Setting the minimum direct gap of Y2ScIn3N6 (C2) through the strain along [001] under uniaxial stress

This workflow searches for the strain along [001] under uniaxial stress that brings the minimum direct gap of Y2ScIn3N6 (C2) to 1.309 eV (tolerance 0.005 eV). Each run is a PBEsol calculation in VASP 6.6.1. Runs are possible at 0, +0.8, +1.6 and +2.4 % and at no other setting.

At +2.4 %, the initial run yields 1.268 eV. With the first run at the limit of the range giving too low a value, the remaining settings all lie on one side of it. Of these, +1.6 % is taken next. The result is 1.309 eV. As this falls within the tolerance, the search is complete after two runs.